The search covers 14 crystals that contain carbon, looking for a minimum direct gap of 6.34 eV give or take 0.20 eV. Each candidate is calculated in turn, with PBEsol in GPAW. Before these calculations, each structure was relaxed using r2SCAN.

Below are the candidates and their already known mean atomic mass.

| candidate | mean atomic mass (u) |
|---|---|
| Ge7C5 (R3) | 47.4 |
| SnC3 (P-4m2) | 38.7 |
| BaC2 (I4/mmm) | 53.8 |
| CaCN2 (R-3m) | 20.0 |
| Ag2CO3 (P2_1/m) | 46.0 |
| KCaCO3F (P-6m2) | 22.6 |
| CaC2 (I4/mmm) | 21.4 |
| BeAl2C2 (P-3m1) | 17.4 |
| CdCO3 (R-3c) | 34.5 |
| Si2GeC5 (Cm) | 23.6 |
| CO2 (P6_222) | 14.7 |
| SiC (P-6m2) | 20.0 |
| CaZnC2O6 (R-3) | 22.5 |
| SiC (P6_3mc) | 20.0 |

Among crystals that contain carbon, a higher mean atomic mass has mostly gone with a smaller minimum direct gap in earlier results. The search uses this as a guide, within crystals that contain carbon.

1. First candidate: CaC2. It gives 2.33 eV.
2. The result falls short. Choosing a lower mean atomic mass leads to CO2 (14.7 u), which gives 6.41 eV.

This is the crystal in question, and the search ends.